**Selection of a crystal by minimum direct gap from films with (100) faces**

We sought, among 8 films with (100) faces, a crystal with a minimum direct gap of 0.58 eV to within 0.05 eV. Candidates were calculated one after another with PBEsol using VASP.

Values of the mean nearest-neighbour distance from earlier calculations are collected for all candidates in the following table.

```json
[
  {"candidate": "Te8Se(100)", "crystal structure": "C2", "film": "11.1 Å", "mean nearest-neighbour distance (Å)": 2.78},
  {"candidate": "Ga3AsP2(100)", "crystal structure": "Cmc2_1", "film": "5.8 Å", "mean nearest-neighbour distance (Å)": 2.34},
  {"candidate": "In2PN(100)", "crystal structure": "Pmn2_1", "film": "7.6 Å", "mean nearest-neighbour distance (Å)": 2.21},
  {"candidate": "MgCd2Se3(100)", "crystal structure": "I-4m2", "film": "10.7 Å", "mean nearest-neighbour distance (Å)": 2.57},
  {"candidate": "SiO2(100)", "crystal structure": "P4_32_12", "film": "10.1 Å", "mean nearest-neighbour distance (Å)": 1.58},
  {"candidate": "IrSbTe(100)", "crystal structure": "Pca2_1", "film": "16.0 Å", "mean nearest-neighbour distance (Å)": 2.60},
  {"candidate": "CdHg4S5(100)", "crystal structure": "Imm2", "film": "6.2 Å", "mean nearest-neighbour distance (Å)": 2.49},
  {"candidate": "SnO2(100)", "crystal structure": "P4_2/mnm", "film": "4.8 Å", "mean nearest-neighbour distance (Å)": 2.02}
]
```

The choice of candidates was guided by earlier results for films with (100) faces, in which a larger mean nearest-neighbour distance mostly goes with a smaller minimum direct gap. We began with SnO2(100), for which the minimum direct gap is 1.93 eV. With the value above the target, the search moved to Te8Se(100), a crystal with a larger mean nearest-neighbour distance (2.78 Å), which gives 0.58 eV. The result lies within the tolerance, and this crystal is therefore the one sought.